# The band gap of crystals that contain indium and a search for a target value

Which of 12 crystals that contain indium has a band gap of 1.26 eV, within 0.05 eV? We calculate the band gap with PBEsol in VASP, one candidate at a time. First, the mean nearest-neighbour distance of every candidate. Earlier calculations give these values:

```
candidate           mean nearest-neighbour distance (Å)
Mg2InAgSe4 (I-42m)                                 2.58
Al2In2As3N (P3m1)                                  2.31
AlIn3N4 (P-43m)                                    2.01
ScAlIn2As4 (P3m1)                                  2.56
Li4ZnIn2Co (R3m)                                   2.64
Al3InSb3As (Cm)                                    2.59
AlGaInAs3 (Pc)                                     2.48
Sc2AlInN4 (Pmma)                                   2.12
Li2LaIn (Heusler)                                  3.04
LaSc2InO6 (R32)                                    2.09
Sc2GaInS6 (P-6m2)                                  2.48
AlIn3SbAs3 (R3m)                                   2.57
```

Among crystals that contain indium, a larger mean nearest-neighbour distance mostly goes with a smaller band gap, according to earlier results. That helps us pick the next candidate. First up is LaSc2InO6, with a band gap of 2.19 eV. This is too high, so we go to a crystal with a larger mean nearest-neighbour distance. That is AlGaInAs3, with 2.48 Å. Its result is 0.46 eV. From the last two results, a straight line points to a mean nearest-neighbour distance of roughly 2.30 Å. We take Al2In2As3N, with 2.31 Å, as the closest. It gives 0.00 eV. Al2In2As3N moved us away from the target. The mean nearest-neighbour distance alone does not decide the result. The search continues. We are below the target. So we look for a smaller mean nearest-neighbour distance. Sc2AlInN4, at 2.12 Å, gives 1.29 eV. This is the crystal we were looking for.